The aim is to find the biaxial strain in the (001) plane at which Mg2SiSnN4 (I-4) attains a band gap of 2.171 eV, to within 0.009 eV. Calculations with PBEsol in VASP provide the answer. Only the settings -2, -1, 0, +1 and +2 % enter the calculations, so the answer must come from among them.

The first run, at 0 %, gives 2.100 eV. The value lies below the target. One run alone does not reveal the direction, so we try +1 % next and obtain 2.057 eV. The linear estimate from the last two runs points to about −1.7 %. We run the nearest available setting, −2 %, and obtain 2.190 eV. The target lies between the results at −2 % and 0 %, so the next run is at −1 %, between them. It gives 2.145 eV. Between the adjacent settings −2 % and −1 %, the result passes through 2.171 eV, but neither setting comes within the tolerance. Of the two, −2 % lies closer, giving 2.190 eV. Interpolating linearly, the target corresponds to roughly −1.6 %.